## Selecting among crystals that contain bromine by refractive index

Here the aim is to find, among 11 crystals that contain bromine, one with a refractive index of 1.89, within 0.04. The calculations use PBE+D3(BJ) in VASP and cover one candidate at a time. Earlier calculations give the minimum direct gap for every candidate. They are listed below.

| candidate | structure | minimum direct gap (eV) |
|---|---|---|
| Al2Se2BrCl | Pmm2 | 1.46 |
| CdHgBr4 | P-4m2 | 1.70 |
| LiBr | rock salt | 5.24 |
| MgCdI2Br2 | Pmm2 | 2.40 |
| KBr | CsCl type | 4.37 |
| Sb2IBrO2 | P4mm | 1.64 |
| Sr2I3Br | P3m1 | 3.99 |
| Au2IBr | I4_1md | 1.96 |
| Bi2IBrO2 | P4mm | 2.01 |
| Mg4I5Br3 | Cm | 3.64 |
| BeBr2 | Ibam | 5.50 |

The choice is guided by earlier results. For crystals that contain bromine, those with a larger minimum direct gap mostly show a lower refractive index. The first calculation is for CdHgBr4. Its refractive index is 2.08. Since this is too high, MgCdI2Br2 is chosen next. Its minimum direct gap, 2.40 eV, is larger. It gives 1.94. This is too high. So the next candidate should have a larger minimum direct gap. It is Mg4I5Br3, with a minimum direct gap of 3.64 eV. It gives 2.00. The value for Mg4I5Br3 does not follow the rule of thumb. It moved away from the target. Other factors besides the minimum direct gap matter. The search continues. Since the result exceeds the target, the next candidate should have a larger minimum direct gap. Sr2I3Br is chosen (3.99 eV), and 1.86 is obtained. That matches the target. No further crystal needs to be checked.